### Screening crystals of two elements for a specified mean nearest-neighbour distance

This record addresses the following question: which of 9 crystals of two elements has a mean nearest-neighbour distance of 2.6687 Å, within 0.0200 Å? The mean nearest-neighbour distance is calculated for one candidate at a time with PBEsol in VASP. The following table gives the known mean atomic mass for all candidates.

| candidate | structure | mean atomic mass (u) |
|---|---|---|
| LaSm | CsCl type | 145 |
| Ag5Ge2 | R-3m | 98 |
| Li3Si2 | P4/mbm | 15 |
| PtIr3 | Cu3Au type | 193 |
| Al3Pt | C2/m | 69 |
| InAu | P6/mmm | 156 |
| In2Te | CdI2 type | 119 |
| Hg3As2 | Pn-3m | 150 |
| YP | P6_3/mmc | 60 |

For crystals of two elements, earlier results indicate that mean atomic mass and mean nearest-neighbour distance mostly rise together. Candidates with a higher mean atomic mass are therefore expected to have a larger mean nearest-neighbour distance. The first calculation, for PtIr3, yields 2.7249 Å. To bring the result down, a crystal with a lower mean atomic mass is chosen, namely InAu at 156 u, and it yields 2.8653 Å. Against the guiding tendency, the value for InAu is further from the target. The search continues, taking this into account, since the mean atomic mass is not decisive on its own. To bring the result down, a crystal with a lower mean atomic mass is chosen, namely Ag5Ge2 at 98 u, and it yields 2.6583 Å. As the result falls within the tolerance, this crystal is the one the search was for.